Identifying a candidate with the required band gap among crystals that contain strontium

Which of 8 crystals that contain strontium has a band gap of 1.447 eV, within 0.080 eV? To answer this, candidates are calculated one after another using LDA in FLEUR MaX-R8.1. Prior to these calculations, all structures had been relaxed using r2SCAN. The table below lists the known mean atomic mass of each candidate.

```
candidate         structure  mean atomic mass (u)
Sr2NbInO6             Fm-3m                    48
SrSiO3     cubic perovskite                    33
Sr6GeO8               Fm-3m                    48
Sr2NbGaO6             Fm-3m                    43
SrCuTeF              P4/nmm                    74
SrGa2Se4               Cccm                    78
SrPd2Sb2             I4/mmm                   109
Sr2NbAlO6             Fm-3m                    39
```

Earlier results for crystals that contain strontium show that those with a higher mean atomic mass mostly have a smaller band gap, and this guides the choice of candidates.

1. First to be calculated is SrSiO3, with a band gap of 2.817 eV.
2. This is too high, so a crystal with a higher mean atomic mass comes next: SrCuTeF, whose mean atomic mass is 74 u. It gives 1.409 eV.

This is the crystal that was sought, and the search ends here.